## Determination of the share of Ga replaced by Al at which Ga3InO6 (R3) attains a prescribed volume per atom

The aim is to find the share of Ga replaced by Al that brings the volume per atom of Ga3InO6 (R3) to 10.04 Å³, within 0.05 Å³. This is done by a sequence of calculations with PBE in VASP 6.6.1. The settings open to calculation are restricted to 0, 33.3, 66.7 and 100 %.

The first run, at 100 %, gives 9.74 Å³. A value that is too low was obtained in the first run, which used the end point of the range of settings. The remaining settings all lie on one side of it, and 66.7 % is taken next. It gives 10.01 Å³. This value lies within the tolerance of the target, so the search is concluded after two runs.